**Finding a crystal with a given ionisation energy among films that contain arsenic**

We search 12 films that contain arsenic for one with an ionisation energy of 5.47 eV, within 0.03 eV. One candidate at a time is calculated with PBE in GPAW 26.7.0. From earlier calculations, the mean nearest-neighbour distance of every candidate is already known:

\begin{tabular}{lrrr}
\hline
candidate & crystal structure & film & mean nearest-neighbour distance (Å) \\
\hline
CdGeAs2(110) & I-42d & 4.3 Å & 2.447 \\
Al2InAs2P(100) & Imm2 & 6.1 Å & 2.463 \\
TlAs(110) & – & 9 Å, As at the surface & 2.719 \\
Al2AsP(11-20) & P3m1 & 11.9 Å & 2.385 \\
CuAgAs2S2(100) & Pmn2\_1 & 5.8 Å & 2.271 \\
Al2GaAs3(100) & Imm2 & 8.1 Å & 2.464 \\
AlIn2SbAs2(11-20) & P3m1 & 4.4 Å & 2.567 \\
ZnSnAsP(010) & Cc & 4.1 Å & 2.416 \\
Al3AsP2(100) & I-4m2 & 9.9 Å & 2.380 \\
AlInAsP(11-20) & R3m & 6.2 Å & 2.453 \\
SrZn2As2(11-20) & P-3m1 & 4.3 Å & 2.598 \\
Ga2InAs3(100) & I-4m2 & 4.2 Å & 2.478 \\
\hline
\end{tabular}

To decide which candidate to try, we use what is known about films that contain arsenic. Earlier results show that those with a larger mean nearest-neighbour distance mostly have a lower ionisation energy.

Starting with Al2InAs2P(100), we obtain 5.29 eV. The result is below the target. The next choice is a crystal with a smaller mean nearest-neighbour distance: ZnSnAsP(010), at 2.416 Å. It gives 5.23 eV. ZnSnAsP(010) gives a result further from the target, although the rule of thumb suggested otherwise. Other factors besides the mean nearest-neighbour distance play a role. The search continues. To raise the result, we choose a smaller mean nearest-neighbour distance. The candidate Al3AsP2(100) (2.380 Å) gives 5.52 eV. Linear estimate: a mean nearest-neighbour distance of about 2.386 Å. Nearest candidate left: Al2AsP(11-20), with 2.385 Å. Result: 5.48 eV. This crystal meets the target of 5.47 eV within the tolerance. The search ends here, after four runs.